The question here is at which biaxial strain in the (111) plane the strain normal to the plane of ZnO (zinc blende) reaches -1.14 %, within 0.20 %. Calculations with PBEsol+D3(BJ) in SIESTA 5.4.2 are used to answer it. Only the settings -2, -1, +1 and +2 % were available for the runs.

First, -2 % is tried, giving 1.91 %. It is known that a crystal that is stretched in a plane usually gets thinner across it. With the present value too high, the next run therefore uses -1 %, which yields 1.03 %. Linear estimation from the last two runs gives about +1.5 %. Of the available settings, +1 % lies nearest, and it yields -1.23 %. This is within the tolerance, so the search ends here.

For reference, every run discussed in this section is collected in the following table in chronological order.

| strain (%) | normal strain (%) |
|---|---|
| -2 | 1.91 |
| -1 | 1.03 |
| 1 | -1.23 |